For As2Se3 (C2/m), I determine with HSE06+D3 calculations in VASP the pressure at which the lattice parameter a comes to 13.00 Å within 0.05 Å. For this question I was limited to 0, 1.5, 3 and 4.5 GPa.

At 0 GPa, the first calculation yields 13.76 Å. At this point my result was too high. It is known that pressure usually shortens the lattice parameters, so the next setting I chose was 1.5 GPa, and it yielded 13.28 Å. From a linear estimate based on the last two runs, I expect the target near 2.4 GPa. I run the closest available setting, 3 GPa, and obtain 13.03 Å. This is close enough to 13.00 Å to meet the tolerance, and I stopped there.